Among 8 crystals of space group C2/m, we search for one with a band gap of 4.043 eV, within 0.100 eV. Candidates are calculated one at a time with PBE0@PBE in GPAW. The crystal structures were relaxed beforehand with LDA.

The table lists the known mean atomic mass of every candidate.

```
candidate  mean atomic mass (u)
Li2TaNbN4                 42.97
AlGaO3                    28.94
Ge3SnO8                   38.72
Si3SnO8                   27.58
SnC3O8                    23.56
MgSiO3                    20.08
LiNbO3                    29.57
SiGe2SnO8                 35.00
```

Earlier results for crystals of space group C2/m show that those with a higher mean atomic mass mostly have a smaller band gap, which guides the choice. We start with SiGe2SnO8, which gives 4.870 eV. Since the value exceeds the target, Ge3SnO8 follows, with a higher mean atomic mass (38.72 u) and a result of 4.106 eV. This is within tolerance of the target, 4.043 eV, so this crystal is the one sought. The search took two runs.